This record asks which of 12 crystals of space group Pm-3m that contain bromine has a Debye temperature of 170.47 K, to within 4.00 K. The Debye temperature is calculated for one candidate at a time with PBEsol in VASP 6.6.1. Each candidate's mean atomic mass, known in advance, is as follows.

```
candidate  mean atomic mass (u)
K4BrCl3                      43
Ag4BrCl3                     77
Li4IBr3                      49
K4H3Br                       30
Rb4Br3Cl                     77
K4Br3Cl                      54
CsRb3Br4                     89
Na4Br3Cl                     46
Li4Br3Cl                     38
KNa3Br4                      53
Rb4BrF3                      60
Na4I3Br                      69
```

For crystals of space group Pm-3m that contain bromine, earlier results link a higher mean atomic mass to a lower Debye temperature in most cases, so candidates were chosen with this in mind. First candidate: K4BrCl3, 214.45 K. With the result too high, the next choice is K4Br3Cl, which has a higher mean atomic mass (54 u). The calculation gives 184.51 K. Taking the last two results as points on a straight line places the target at a mean atomic mass near 59 u. With 60 u, Rb4BrF3 is the nearest remaining candidate. It gives 189.48 K. Against expectation, Rb4BrF3 took the result away from the target. Clearly more than mean atomic mass is involved. The search proceeds with the remaining candidates. With the result too high, the next choice is Na4I3Br, which has a higher mean atomic mass (69 u). The calculation gives 171.55 K. This crystal meets the target within the tolerance, and the search finished after four runs.